Calculations with r2SCAN in VASP are made, one candidate after another, to find which of 12 crystals that contain tellurium reaches a band gap of 1.847 eV within 0.070 eV. All structures used here were first relaxed with LDA.

Known in advance for all candidates is the mean atomic mass, as listed here:

```
candidate            mean atomic mass (u)
Cd4SnTe2S3 (I4mm)                    92.0
Zr2TeSO2 (P2_1)                      62.4
SmTe (NiAs type)                    139.0
HgCdTe2 (P4/mmm)                    142.1
Sc2GeTe2Se2 (Imm2)                   82.2
Y2Ni2SiTe (R3m)                      75.1
LiInTeO (Pmm2)                       66.3
Li4TeSeO6 (P1)                       27.5
Sc2GeTe3Se (Imm2)                    89.2
Ge2SnTe2Se (P3m1)                    99.7
ZnCd2Hg3Te6 (Cm)                    138.1
Zn8Cd2Te3Se4S3 (Pm)                  77.1
```

Earlier results for crystals that contain tellurium show that those with a higher mean atomic mass mostly have a smaller band gap. This guides the choice of candidates. For SmTe, the first candidate, the calculation yields 0.000 eV. A lower mean atomic mass is called for, as the last value was too low. For Zn8Cd2Te3Se4S3, with a mean atomic mass of 77.1 u, the calculation gives 1.242 eV. As the result falls short of the target, the next candidate should have a lower mean atomic mass. LiInTeO, with 66.3 u, gives 0.000 eV. The result for LiInTeO moved away from the target, contrary to the rule of thumb. The mean atomic mass is therefore not the only factor, and the search continues. Since the value is too low, Li4TeSeO6 is calculated next, its mean atomic mass (27.5 u) being lower. The result is 3.574 eV. As the result exceeds the target, the next candidate should have a higher mean atomic mass. Zr2TeSO2, with 62.4 u, gives 1.830 eV. Since this result is within the tolerance, the crystal in question is the one looked for.